# Searching crystals of space group Cm for a given effective electron mass

Consider 11 crystals of space group Cm. Using GFN1-xTB in tblite, we calculate the effective electron mass candidate by candidate until one reaches 0.403 mₑ within 0.010 mₑ.

For each candidate, the minimum direct gap has been calculated before, and we gather these values in the table below.

```
candidate,minimum direct gap (eV)
Si4SnC5,1.990
B3AsPN,0.398
Si5PbC6,1.861
W4SeS7,1.905
Si4GeC5,2.568
AlB3P2N2,0.838
B6P5N,2.499
Si3PbC4,2.791
Si7SnC8,2.350
Si10GeSn,0.419
B3AsN2,2.134
```

Earlier results for crystals of space group Cm show that those with a larger minimum direct gap mostly have a larger effective electron mass, and we use this to guide the choice among the candidates.

1. First we calculate B3AsPN and obtain an effective electron mass of 0.383 mₑ.
2. This is too low, so we turn to a crystal with a larger minimum direct gap: AlB3P2N2, whose minimum direct gap is 0.838 eV. It gives 0.325 mₑ.
3. The step to AlB3P2N2 went against the rule of thumb and away from the target. The minimum direct gap alone does not settle the matter, so we go on. We are below the target and therefore move to a larger minimum direct gap. For Si5PbC6, at 1.861 eV, we find 0.404 mₑ.

This time we obtain 0.404 mₑ for Si5PbC6, which meets the target after three runs.